# Picking out one of the crystals that contain tin by its maximum zone-centre phonon frequency without LO shift

The question is which of 12 crystals that contain tin has a maximum zone-centre phonon frequency without LO shift of 168.74 cm⁻¹, within 20.00 cm⁻¹. We calculate the maximum zone-centre phonon frequency without LO shift with LDA in SIESTA 5.4.2, one candidate at a time.

What we already know for every candidate is the mean atomic mass, listed here.

| candidate | structure | mean atomic mass (u) |
|---|---|---|
| ZnSnO3 | R3m | 46.4 |
| Ge3Sn | Cmcm | 84.1 |
| SnPbP2 | R3m | 97.0 |
| FeOs2Sn | Heusler | 138.8 |
| HfSnSO | P3m1 | 86.3 |
| PtSn2S6 | P-3m1 | 69.4 |
| AgSn | I4_1/amd | 113.3 |
| GeSn3Pb4 | P2 | 157.2 |
| In5Sn | R32 | 115.5 |
| Sr2ZrSnO6 | C2/m | 48.1 |
| Ge2SnS3 | P4/mmm | 60.0 |
| Si5Sn3 | P-43m | 62.1 |

Earlier results for crystals that contain tin show that those with a higher mean atomic mass mostly have a lower maximum zone-centre phonon frequency without LO shift. That gives us a way to choose the next candidate. So we try In5Sn first, and the maximum zone-centre phonon frequency without LO shift is 118.56 cm⁻¹. Since that's too low, we look for a lower mean atomic mass. For SnPbP2 the mean atomic mass is 97.0 u, and the result is 376.14 cm⁻¹. The linear estimate says a mean atomic mass of about 111.9 u. The best match left is AgSn, with 113.3 u, and it comes out at 143.35 cm⁻¹. So where does that leave us? Going by the results so far and the rule we used to steer the search, the crystal we want should have a mean atomic mass somewhere between 97.0 u and 113.3 u. None of the candidates we haven't tried yet falls in that window. The closest we got was AgSn, at 143.35 cm⁻¹, so after three runs this is where the search ends without a match.